Searching crystals with the hcp structure for a given maximum zone-centre phonon frequency without LO shift

Among 16 crystals with the hcp structure, we seek a maximum zone-centre phonon frequency without LO shift of 151.27 cm⁻¹, within 7.00 cm⁻¹. Each trial is one PBE calculation in GPAW.

Start from volume per atom, known for each candidate from earlier calculations.

```
candidate,volume per atom (Å³)
Y,32.9
Mn,10.8
Nb,18.6
Ru,13.7
K,73.2
Na,37.1
Sc,24.6
Zr,23.3
Rh,14.2
Mg,22.8
Rb,91.2
Be,8.0
W,16.5
Hf,22.6
Re,14.9
Os,14.2
```

Guide: in earlier results for crystals with the hcp structure, the maximum zone-centre phonon frequency without LO shift is mostly lower where the volume per atom is larger. Candidate 1 is Be, which gives 704.48 cm⁻¹. Since the value is too high, Rb follows, its volume per atom being larger at 91.2 Å³. It yields 46.17 cm⁻¹. A straight line through the last two results puts the target at a volume per atom of about 77.9 Å³. Of the crystals left, K comes nearest (73.2 Å³), and it gives 74.15 cm⁻¹. By a straight line through the last two points, the target needs a volume per atom near 23.6 Å³. Zr, with 23.3 Å³, is closest among the rest and yields 149.88 cm⁻¹. Its value matches 151.27 cm⁻¹ within the tolerance, so this is the crystal looked for.